Exercise: at which biaxial strain in the (0001) plane does the mean nearest-neighbour distance of ZrHf2Nb2N5 (R-3m) reach 2.2251 Å, within 0.0010 Å? We answer this with calculations using PBE in VASP. A calculation is possible at -2, -1, 0, +1 and +2 %, but at no other setting.

We start at −1 %. The result is 2.2330 Å. We have a value that is too high. It is known that stretching a crystal usually moves its atoms apart. This points to −2 % as the next setting. That run gives 2.2245 Å.

This meets the target of 2.2251 Å within the tolerance. The search took two runs. Between the runs, interpolation puts the exact value of 2.2251 Å at about −1.93 %.